We look for the biaxial strain in the (001) plane that brings the maximum atomic spin moment of MnZn3 (P4/mmm) to 2.516 μB, allowing a tolerance of 0.007 μB. The calculations use PBEsol in GPAW. Since calculations could be done at -0.8, 0, +0.8 and +1.6 % only, the question must be answered among these values.

At 0 %, the starting point, the result is 2.571 μB. The value is above the target. With only one point we cannot tell the direction, so we try +1.6 % as well, which gives 2.658 μB. The linear estimate from the last two runs is about -1.01 %. The nearest setting we can use is -0.8 %, giving 2.520 μB. This meets the target: at -0.8 % the result is 2.520 μB, after three runs in all.